Finding the share of Ge replaced by Si at which GeSnO4 (Immm) reaches a set lattice parameter c

Task: set the share of Ge replaced by Si so that the lattice parameter c of GeSnO4 (Immm) is 12.09 Å, within 0.02 Å. Method: PBE. Program: the unnamed code. The choice of setting is limited to 0, 25, 50, 75 and 100 %.

Run 1 is at 75 %. It gives 11.96 Å. Too low. With one run, the way to go is unclear. The second run, at 25 %, gives 12.15 Å. Drawing a straight line through the last two results points to about 41 %. The next run is at 50 %, the nearest possible. It gives 12.09 Å. The result is close enough to the target. No further run is needed.